Screening films with (010) faces that contain nitrogen for a target band gap

Which of 15 films with (010) faces that contain nitrogen has a band gap of 1.564 eV, to within 0.090 eV? To answer this, the band gap is calculated for one candidate at a time, with LDA in CP2K.

The following table shows the mean nearest-neighbour distance of the candidates, as found in earlier calculations.

| candidate | crystal structure | film | mean nearest-neighbour distance (Å) |
|---|---|---|---|
| NaNO2(010) | Imm2 | 8.1 Å | 1.5251 |
| Ag3NO3(010) | – | 9 Å, N at the surface | 2.0008 |
| ScTiN2(010) | Pmmn | 8.8 Å | 2.0681 |
| Ti4CN3(010) | C2/m | 4.5 Å | 2.0368 |
| Sc2InN3(010) | Immm | 6.8 Å | 2.1994 |
| CdSiN2(010) | Pna2_1 | 10.0 Å | 1.8237 |
| Sc2Al4Ga3N9(010) | – | 14 Å, Sc at the surface | 1.9035 |
| Al4Ga3In2N9(010) | – | 14 Å, In at the surface | 1.9114 |
| YSc2N3(010) | Immm | 9.3 Å | 2.1974 |
| Y2Al4Ga3N9(010) | – | 14 Å, Y at the surface | 1.9197 |
| Ga3AsN2(010) | Cmc2_1 | 8.9 Å | 1.9741 |
| Al2GaN3(010) | – | 14 Å, Al at the surface | 1.8598 |
| AlB2N3(010) | Cm | 6.6 Å | 1.5189 |
| AlGa2N3(010) | Immm | 6.2 Å | 2.0400 |
| Ge2SnN4(010) | P2_1/m | 6.4 Å | 1.7911 |

Since earlier results for films with (010) faces that contain nitrogen show the band gap mostly to be smaller when the mean nearest-neighbour distance is larger, the candidates are chosen with this in mind.

The search begins with NaNO2(010), for which the calculation gives 1.725 eV.

As the result lies above the target, the next choice is CdSiN2(010), with a larger mean nearest-neighbour distance of 1.8237 Å. It gives 1.579 eV.

This crystal is therefore the one we were looking for, and no further candidates need checking.